Calculations with HSE06 in VASP 6.6.1, done for one candidate at a time, are used to find which of 8 single layers that contain bromine has an ionisation energy of 7.65 eV, within 0.04 eV. Structural relaxation preceded the calculations and was done with PBEsol. From earlier calculations, the band gap of every candidate is already known, as listed below.

\begin{tabular}{lr}
\hline
candidate & band gap (eV) \\
\hline
SbBrO & 2.6 \\
LiSbBr4 & 2.8 \\
HgBr2 & 3.3 \\
BiBrO & 3.4 \\
Ge2BrN & 1.3 \\
CdBr2 & 4.6 \\
LiBr & 6.5 \\
Sb2BrClO2 & 2.7 \\
\hline
\end{tabular}

Earlier results for single layers that contain bromine show that those with a larger band gap mostly also have a higher ionisation energy. This guides the choice of candidates.

A first calculation, for LiSbBr4, yields an ionisation energy of 7.09 eV.

The next candidate, BiBrO, has a larger band gap (3.4 eV), as the last result was too low. It gives 7.89 eV.

Next is HgBr2, with a band gap of 3.3 eV, closest among the remaining candidates to the estimate of 3.2 eV from a straight line through the last two results. It gives 7.77 eV.

After three runs, the search ends without a match. The results and the guiding rule place the band gap of the wanted crystal between 2.8 eV and 3.3 eV, but no candidate not yet tried lies in that interval. Closest result: HgBr2, with 7.77 eV.